Finding a target maximum zone-centre phonon frequency without LO shift among crystals of space group I-4m2

This search goes through 13 crystals of space group I-4m2 until one reaches a maximum zone-centre phonon frequency without LO shift of 532 cm⁻¹ within 20 cm⁻¹. Calculations use PET-MAD-S 1.6 in UPET, one candidate at a time. The table lists the volume per atom of each candidate, taken from earlier calculations.

```
candidate,volume per atom (Å³)
HfBN2Cl,13.6
Ge4Sn,25.4
TiMoN,12.0
LaLuV2O8,13.9
NbWO4,11.3
Zn4HgS5,20.8
Al3Ga2As4P,22.4
Si5Ge,20.6
TiCuAgRu,14.4
Y2ScInN4,13.4
Cd2HgSeS2,26.8
Mg3Be2Se4S,21.7
TiSiN,11.2
```

In earlier results for crystals of space group I-4m2, the maximum zone-centre phonon frequency without LO shift is mostly lower where the volume per atom is larger. The search relies on this within these crystals.

The search begins with Ge4Sn, whose maximum zone-centre phonon frequency without LO shift is 270 cm⁻¹.

The result is below the target. We move to a smaller volume per atom and try Mg3Be2Se4S (21.7 Å³), which gives 528 cm⁻¹.

This is the crystal the search was looking for.